This section identifies which of 12 crystals that contain arsenic has a maximum zone-centre phonon frequency without LO shift of 784.77 cm⁻¹, within 20.00 cm⁻¹. We calculated candidates one by one with PBEsol in VASP 6.6.1. The candidates and their mean nearest-neighbour distance, taken from earlier calculations, are given below.

```json
[
  {"candidate": "GaBSbAs", "structure": "P3m1", "mean nearest-neighbour distance (Å)": 2.26},
  {"candidate": "Al3Sb2As", "structure": "P3m1", "mean nearest-neighbour distance (Å)": 2.56},
  {"candidate": "ScAsO4", "structure": "Cmmm", "mean nearest-neighbour distance (Å)": 1.88},
  {"candidate": "BaCdAsF", "structure": "P4/nmm", "mean nearest-neighbour distance (Å)": 2.70},
  {"candidate": "Al3SbAsN", "structure": "P3m1", "mean nearest-neighbour distance (Å)": 2.22},
  {"candidate": "Al5As2P3", "structure": "Imm2", "mean nearest-neighbour distance (Å)": 2.39},
  {"candidate": "AlGa2As2N", "structure": "P3m1", "mean nearest-neighbour distance (Å)": 2.20},
  {"candidate": "SrLiAs", "structure": "P-6m2", "mean nearest-neighbour distance (Å)": 2.78},
  {"candidate": "CuAsS2", "structure": "P3m1", "mean nearest-neighbour distance (Å)": 2.31},
  {"candidate": "Ni2AsP", "structure": "P-6m2", "mean nearest-neighbour distance (Å)": 2.35},
  {"candidate": "Ga3InAs2N2", "structure": "P3m1", "mean nearest-neighbour distance (Å)": 2.16},
  {"candidate": "Al8BiAs7", "structure": "Pmm2", "mean nearest-neighbour distance (Å)": 2.47}
]
```

Among crystals that contain arsenic, a larger mean nearest-neighbour distance mostly goes with a lower maximum zone-centre phonon frequency without LO shift, according to earlier results. This trend guided the search.

For Ga3InAs2N2, the first candidate, the maximum zone-centre phonon frequency without LO shift is 595.35 cm⁻¹.

To raise the result, we chose ScAsO4, whose mean nearest-neighbour distance is smaller (1.88 Å). This gives 786.52 cm⁻¹.

Its value matches 784.77 cm⁻¹ within the tolerance, so this crystal is the one we looked for.